The pressure at which Al (fcc) reaches a target Young's modulus

The question here is which pressure gives Al (fcc) a Young's modulus of 151.48 GPa, to within 3.00 GPa. Calculations with PBEsol, run in Quantum ESPRESSO, are used to answer it. We can perform runs at 0, 3, 6 and 12 GPa, but at no other settings.

Starting at 0 GPa, the result is 90.02 GPa.

At the outer end of the range, the first run fell short of the target. This leaves one direction open, and the protocol continues with 6 GPa. The value obtained there is 121.38 GPa.

A linear estimate from the last two points puts the target near 11.8 GPa, so the run is made at 12 GPa, the closest setting available, and gives 150.67 GPa.

That is within the tolerance, and no further run is needed.